To identify, among 10 crystals of space group C2/m, a crystal with a band gap of 1.41 eV to within 0.06 eV, LDA calculations in PySCF 2.15.1 are carried out for one candidate after another. The calculations start from structures that had been relaxed with PBE+D3(BJ). The mean atomic mass is already known for every candidate and is listed in the following table.

<table>
<tr><th>candidate</th><th>mean atomic mass (u)</th></tr>
<tr><td>InAgCl4</td><td>61</td></tr>
<tr><td>PtSnSe4</td><td>105</td></tr>
<tr><td>BiSbSe3</td><td>114</td></tr>
<tr><td>CdPTe3</td><td>105</td></tr>
<tr><td>As2Se3</td><td>77</td></tr>
<tr><td>AlAgCl4</td><td>46</td></tr>
<tr><td>BiSbS3</td><td>85</td></tr>
<tr><td>HfTaSe4</td><td>113</td></tr>
<tr><td>BiSbTe3</td><td>143</td></tr>
<tr><td>SnSeS</td><td>77</td></tr>
</table>

In earlier results for crystals of space group C2/m, the mean atomic masses and band gaps have mostly moved in opposite directions, a higher mean atomic mass usually meaning a smaller band gap. The selection follows this pattern. Starting with BiSbTe3, one obtains a band gap of 0.00 eV. The next candidate, PtSnSe4, has a lower mean atomic mass, namely 105 u, since the last result was too low. Its value is 0.00 eV. Being too low, the result points towards a lower mean atomic mass. The choice falls on InAgCl4 (61 u), which gives 1.44 eV. The result agrees with the target of 1.41 eV to within the tolerance, so this crystal is the one required.